**Determination of the pressure at which KSi2BO6 (P2_12_12_1) attains a specified mean nearest-neighbour distance**

Calculations with PET-OMAD-S+D3(BJ) in UPET are used to establish the pressure that gives KSi2BO6 (P2_12_12_1) a mean nearest-neighbour distance of 1.645 Å, to within 0.001 Å. Runs are limited to the following settings: 0, 1.5, 3 and 4.5 GPa.

At 4.5 GPa, a value of 1.631 Å is obtained. The current value being too low, the next setting is taken on the side indicated by the fact that pressure usually brings the atoms closer together. At 3 GPa, 1.635 Å is found. A linear estimate from the last two results places the target near -0.8 GPa. The closest setting available is 0 GPa, which yields 1.645 Å. With this result inside the tolerance, the search is complete after three runs.